Locating a crystal with a chosen band gap among crystals that contain gallium

Which of 13 crystals that contain gallium has a band gap of 2.1 eV, within 0.2 eV? We answer this by calculating one candidate at a time with r2SCAN in VASP 6.6.1. Structural relaxation was done beforehand, with PBEsol. For every candidate, the mean atomic mass is known beforehand. It is given in the following table.

| candidate | structure | mean atomic mass (u) |
|---|---|---|
| GaIn3Te3S | P1 | 104 |
| Mn2AlGaGe2 | P4mm | 59 |
| ZnGa2S4 | Ama2 | 48 |
| GaIn3P4 | Pmmm | 67 |
| GaPb2SbO6 | P4/mmm | 70 |
| Ga2In4Sb2AsP3 | Cm | 84 |
| Sc2Al3GaN6 | Cm | 27 |
| Al5GaN6 | P3m1 | 24 |
| Al6Ga4In2As3P9 | P1 | 49 |
| Li3AlGa2O6 | C2/m | 24 |
| AlGaInP3 | P3m1 | 51 |
| AlGa3As2N2 | P-4m2 | 52 |
| Al4Ga4SbAs7 | Pm | 65 |

For crystals that contain gallium, earlier results indicate that the band gap is mostly smaller when the mean atomic mass is higher. The next candidate is chosen with this in mind. Run 1: GaIn3Te3S, which gives 0.0 eV. Since we are below the target, we move to a lower mean atomic mass. GaPb2SbO6, at 70 u, gives 1.2 eV. A straight line through the last two results puts the target at a mean atomic mass of about 44 u. Of the remaining candidates, ZnGa2S4 (48 u) comes nearest. It gives 2.0 eV. This crystal is therefore the one we were looking for, and the search ends after three runs.